## Determination of the biaxial strain in the (001) plane that yields a prescribed in-plane stress in HfGeO4 (Cmmm)

The aim is an in-plane stress of 5.54 GPa for HfGeO4 (Cmmm), with a tolerance of 1.00 GPa. The required biaxial strain in the (001) plane is located by a series of LDA calculations in GPAW 26.7.0. The settings considered here are restricted to -3, -1.5, +1.5 and +3 %.

An initial run is made at −1.5 % and results in −7.01 GPa. It is known that more stretching needs more tensile stress. With the current value too low, the calculation was therefore repeated at +1.5 %, which yielded 6.09 GPa. This lies within the tolerance, and the search was concluded after two runs. An exact value of 5.54 GPa would correspond, by interpolation between the runs, to roughly +1.37 %.